The target is a mean nearest-neighbour distance of 1.8721 Å for Be2C (antifluorite), within 0.0020 Å, and the setting to find is the biaxial strain in the (001) plane. The runs used PBEsol in Quantum ESPRESSO 7.5. We can only run the calculations at -1.6, -0.8, 0, +0.8 and +1.6 %.

I started at 0 %, which gives 1.8663 Å. The value so far is too low. Since stretching a crystal usually moves its atoms apart, the next run was +1.6 %, which gave 1.8857 Å.

The last two runs give a linear estimate of about +0.48 %. The next run is at +0.8 %, the nearest setting, and gives 1.8760 Å. There is no setting that meets 1.8721 Å within the tolerance. The results for the neighbouring settings 0 % and +0.8 % lie on either side of it, and neither is close enough. +0.8 % is the closer one, at 1.8760 Å. Joining the two results with a straight line gives about +0.48 % for the target.

Below is each run mentioned so far, in the sequence in which it was carried out.

```json
[
  {"strain (%)": 0, "mean nearest-neighbour distance (Å)": 1.8663},
  {"strain (%)": 1.6, "mean nearest-neighbour distance (Å)": 1.8857},
  {"strain (%)": 0.8, "mean nearest-neighbour distance (Å)": 1.8760}
]
```